**Selecting one of the crystals of space group P6/mmm by its formation energy**

Our task is to find, among 8 crystals of space group P6/mmm, a crystal whose formation energy equals −0.37 eV/atom within 0.02 eV/atom. Calculations with TM in VASP are carried out for one candidate at a time.

For all candidates, the mean atomic mass is known in advance. The values are as follows.

| candidate | mean atomic mass (u) |
|---|---|
| Nb4Al3 | 64.7 |
| ScAl2 | 33.0 |
| ScGa2 | 61.5 |
| Ta4Al3 | 115.0 |
| ScB2 | 22.2 |
| Ti4Al3 | 38.9 |
| HfBe2 | 65.5 |
| Al3Mo4 | 66.4 |

Earlier results for crystals of space group P6/mmm show that those with a higher mean atomic mass mostly have a higher formation energy as well. This guides the choice of the next candidate.

For Ta4Al3, the first candidate, the formation energy is found to be −0.22 eV/atom. The result exceeds the target. We therefore turn to Al3Mo4, whose mean atomic mass is lower at 66.4 u, and obtain −0.14 eV/atom. The rule of thumb fails for Al3Mo4, whose result lies further from the target. Other factors besides the mean atomic mass must play a part. We continue the search. Since the value is too high, the next candidate should have a lower mean atomic mass. We choose Ti4Al3 (38.9 u), which gives −0.38 eV/atom. The result matches the target of −0.37 eV/atom within the tolerance, so this is the crystal we were looking for.